Among 12 crystals that contain platinum, I wanted one with a mean nearest-neighbour distance of 2.5027 Å, to within 0.0100 Å. The mean nearest-neighbour distance was calculated with PW91 in SIESTA for one candidate at a time. Known mean atomic mass of the candidates:

```
candidate,structure,mean atomic mass (u)
Al3CuPt,P3m1,67.9
Al4Ni3Cu2Pt,P3m1,60.6
CuPt,WC type,129.3
Cu6PtRh,P-6m2,84.9
Cs2AuPtH6,Fm-3m,66.4
Ti3Pt3Si2Ge,P-6,95.3
AgPt2Ir,C2/m,172.6
PdPtSiGe,Pm,100.6
Al4Ni3Pt,R3,59.9
FeCoNiPt,Pmmm,92.1
PtIr,CsCl type,193.7
YPtBi,half-Heusler,164.3
```

In earlier results for crystals that contain platinum, the mean nearest-neighbour distance is mostly larger when the mean atomic mass is higher. This trend guides the choice.

I started with PtIr, which gives 2.7164 Å.

To bring the value down I chose CuPt, with a lower mean atomic mass (129.3 u). It gives 2.6904 Å.

Since the result is above the target, I picked Cu6PtRh, with a lower mean atomic mass of 84.9 u. Its result is 2.5970 Å.

Too high. I moved to Cs2AuPtH6, whose mean atomic mass is lower at 66.4 u, and got 2.0716 Å.

To bring the value up I chose Al3CuPt, with a higher mean atomic mass (67.9 u). It gives 2.5062 Å.

That is close enough to 2.5027 Å, so the search ends with this crystal.